For Te (P3_221), the question is what share of Te replaced by Se gives a density of 5.6 g/cm³, within 0.1 g/cm³. Runs at different settings were calculated in CP2K with LDA. It should be kept in mind that runs are possible only at 0, 16.7, 66.7, 83.3 and 100 %.

A first run is made at 66.7 %, and it gives 6.1 g/cm³.

The value is above the target. Since a single run does not show the direction, a second run at 0 % is needed, and it gives 6.6 g/cm³.

Because the last step was in the wrong direction, 100 %, on the opposite side, is tried next. It gives 5.7 g/cm³.

This result is close enough to the target of 5.6 g/cm³, and the search stops after three runs.